# Which of the crystals of space group R3m has the wanted minimum optical phonon frequency

Target: a minimum optical phonon frequency of 103.27 cm⁻¹, within 3.00 cm⁻¹. Candidates: 10 crystals of space group R3m. Each is calculated in turn with r2SCAN in the unnamed plane-wave code.

From earlier calculations, the mean nearest-neighbour distance is known for every candidate:

<table>
<tr><th>candidate</th><th>mean nearest-neighbour distance (Å)</th></tr>
<tr><td>In4AsP3</td><td>2.57</td></tr>
<tr><td>CdS</td><td>2.54</td></tr>
<tr><td>ScZnGaO4</td><td>1.96</td></tr>
<tr><td>MgZnS2</td><td>2.37</td></tr>
<tr><td>B4AsP3</td><td>1.97</td></tr>
<tr><td>CuCSN</td><td>1.47</td></tr>
<tr><td>Al4AsP3</td><td>2.38</td></tr>
<tr><td>BaPbO3</td><td>2.32</td></tr>
<tr><td>MgZnSe2</td><td>2.49</td></tr>
<tr><td>MgZnO2</td><td>1.97</td></tr>
</table>

The choice is guided by earlier results for crystals of space group R3m: where the mean nearest-neighbour distance is larger, the minimum optical phonon frequency is mostly lower. The search starts with MgZnS2, which gives 58.71 cm⁻¹. Too low. Next comes ScZnGaO4, with a smaller mean nearest-neighbour distance of 1.96 Å. Result: 105.34 cm⁻¹. This is the crystal that was looked for, so the search ends.